We search 8 crystals that contain tungsten for a formation energy of −0.4492 eV/atom, within 0.0300 eV/atom, calculating one candidate after another with MACE-MPA-0 as implemented in MACE.

From earlier calculations, we have the following values of volume per atom for the candidates.

```
candidate,structure,volume per atom (Å³)
AlGaW4C2,P-6m2,13.2
Co2CuW,P3m1,12.7
NbAl6W2,C222,15.7
WMoN,Imma,12.2
WMo,R-3m,16.3
NiW2,fluorite,15.8
MnCo2WP2,Pmn2_1,11.6
NbWMo3,Fmm2,16.2
```

Among crystals that contain tungsten, earlier results indicate that the volume per atom and the formation energy tend to rise together. This is used to guide the choice.

Starting with NiW2, the calculation gives 0.7850 eV/atom.

Too high, so a smaller volume per atom is called for. The next choice is MnCo2WP2, at 11.6 Å³, and it yields −0.5463 eV/atom.

A linear estimate from the last two results points to a volume per atom near 11.9 Å³. The nearest remaining candidate is WMoN, at 12.2 Å³, which yields −0.2054 eV/atom.

No untried candidate has a volume per atom between 11.6 Å³ and 12.2 Å³, which is where the results so far and the search rule place the wanted crystal. The search therefore ends here without a hit, with MnCo2WP2 closest at −0.5463 eV/atom.